# Matching a required lattice parameter c within a set of crystals of the CdI2 type

Among 10 crystals of the CdI2 type, we look for one whose lattice parameter c is 5.9948 Å, to within 0.0500 Å. Each candidate is calculated in turn with LDA, using CP2K 2026.2. For every candidate the mean atomic mass is already known, and the table below lists it.

```
candidate  mean atomic mass (u)
CaSi2                      32.1
FeTe2                     103.7
ZrO2                       41.1
MnI2                      102.9
MnCo2                      57.6
VBr2                       70.2
SnS2                       60.9
MgCl2                      31.7
VSe2                       69.6
Al2Ni                      37.6
```

In earlier results for crystals of the CdI2 type, the crystals whose mean atomic mass is higher mostly have a lattice parameter c that is larger. This trend guides the choice.

For MnCo2, the first candidate, the calculation gives a lattice parameter c of 5.8930 Å.

To bring the value up, we move to a higher mean atomic mass and take VSe2, at 69.6 u. The calculation gives 6.0016 Å.

Its result lies within the tolerance of the target, so this is the crystal sought, found after two runs.